### Finding the biaxial strain in the (001) plane that gives AlGa2InPN3 (Pm) a set density

The task is to set the biaxial strain in the (001) plane so that the density of AlGa2InPN3 (Pm) is 5.199 g/cm³, give or take 0.010 g/cm³. We use r2SCAN calculations in VASP 6.6.1. The runs are limited to -3, -2, -1 and 0 %.

At 0 %, the first run gives 5.167 g/cm³. It is known that stretching a crystal usually lowers its density. The current value is too low, so the next setting was −2 %. This run gave 5.298 g/cm³. Since the target is between the values at −2 % and 0 %, we run at −1 %. This gives 5.232 g/cm³. −1 % and 0 % are neighbouring settings. Their results enclose the target of 5.199 g/cm³. Still, both miss the tolerance. The nearer result is for 0 %, at 5.167 g/cm³. A straight line between them meets the target at about −0.5 %.